This search looks among 12 crystals of space group C2/m that contain selenium for one whose mean nearest-neighbour distance equals 2.870 Å, within 0.020 Å. Candidates are calculated one after the other with PBEsol in VASP 6.6.1. The candidates are listed below together with their mean atomic mass, which does not need to be calculated.

```
candidate       mean atomic mass (u)
Cd3Pb9Te6Se4S2                 139.5
Ga2Se3                          75.3
MnSbSe2I                        92.3
MgHgSe10                        84.6
Cu3BiSe4                        89.4
CdPb3Se4                       131.2
Cs2PbSe3                       118.3
Sn2Pb3Se2S3                    111.3
NaTlSb2Se4                      98.3
Sr2TaAlSe6                      85.7
TiSn3Se4S4                      70.7
GeSnSeS3                        61.1
```

For crystals of space group C2/m that contain selenium, earlier results indicate that the mean nearest-neighbour distance is mostly larger where the mean atomic mass is higher. The search uses this to decide which candidate to try.

Starting with Cd3Pb9Te6Se4S2, the calculated mean nearest-neighbour distance is 2.993 Å.

Since the value is too high, a candidate with a lower mean atomic mass is chosen next. This is CdPb3Se4, whose mean atomic mass is 131.2 u, and its result is 2.917 Å.

By a straight line through the two latest results, the target lies near a mean atomic mass of 126.1 u. So next is Cs2PbSe3, at 118.3 u: 2.918 Å.

The result for Cs2PbSe3 moved away from the target, against the rule of thumb, so the mean atomic mass is not all that decides the outcome. The search continues. Because the value is too high, the search turns to Sn2Pb3Se2S3, which has a lower mean atomic mass (111.3 u). The calculation gives 2.909 Å.

From the last two points, a straight line predicts a mean atomic mass of roughly 81.0 u. The nearest remaining crystal is MgHgSe10, with 84.6 u. It yields 2.509 Å.

To bring the value up, the next candidate should have a higher mean atomic mass. The choice is NaTlSb2Se4, at 98.3 u, which gives 2.863 Å.

This value matches 2.870 Å within the tolerance, so this crystal is the one that was looked for.